### Finding the share of Hf replaced by Zr that gives HfO2 (P4_2/nmc) a wanted refractive index at 589 nm with excitons

Here we search for the share of Hf replaced by Zr that gives HfO2 (P4_2/nmc) a refractive index at 589 nm with excitons of 2.252, within 0.005, using HSE06+BSE in VASP. All structures had first been relaxed with a separate method, PBEsol. The choice is limited to 0, 25, 50, 75 and 100 %, the only settings at which runs can be made.

Start with 100 %: the result is 2.321.

The first result, taken at an end of the range, was too high. That leaves settings on one side only, so we go on with 50 %, which yields 2.274.

Draw a straight line through the last two results: it hits the target near 27 %. The nearest setting we can use is 25 %, and it gives 2.250.

That is close enough to 2.252, so we stop.